**Selecting from films with (11-20) faces by electron affinity**

Which of 12 films with (11-20) faces has an electron affinity of 3.13 eV, within 0.05 eV? The electron affinity is calculated with RPBE in SIESTA, one candidate at a time. The crystal structures come from an earlier relaxation with PBE. Known values of band gap from earlier calculations:

| candidate | crystal structure | film | band gap (eV) |
|---|---|---|---|
| Cd5Se4S(11-20) | R3m | 4.3 Å | 2.25 |
| AlB2P3(11-20) | P3m1 | 6.8 Å | 0.76 |
| AlAs(11-20) | wurtzite | 8.1 Å | 1.82 |
| TiSiC2(11-20) | P6_3mc | 6.4 Å | 0.71 |
| Mg2Cd2TeSe3(11-20) | P3m1 | 11.0 Å | 1.97 |
| Mg2ZnHgTe4(11-20) | R3m | 9.1 Å | 1.88 |
| AlGaPN(11-20) | P3m1 | 10.6 Å | 0.52 |
| ZnS(11-20) | P6_3mc | 5.8 Å | 3.14 |
| GaAlP2(11-20) | R3m | 3.9 Å | 2.17 |
| SiGe(11-20) | P3m1 | 7.9 Å, H-capped | 1.39 |
| In2SbAs(11-20) | R3m | 6.8 Å | 0.48 |
| LaGaO3(11-20) | R-3c | 8.4 Å | 2.68 |

In earlier results for films with (11-20) faces, band gap and electron affinity mostly move in opposite directions, a larger band gap coming with lower values of electron affinity. The next candidate is chosen accordingly. The search starts with In2SbAs(11-20): 4.09 eV. The value is too high, so GaAlP2(11-20) is tried next for its larger band gap of 2.17 eV. It gives 3.50 eV. This is above the target. A candidate with a larger band gap should help, and ZnS(11-20) has one, at 3.14 eV. Its result is 3.02 eV. By a straight line through the last two points, the target lies at a band gap near 2.92 eV. The closest candidate left, LaGaO3(11-20) at 2.68 eV, yields 3.13 eV. This is the crystal that was looked for, and the search ends.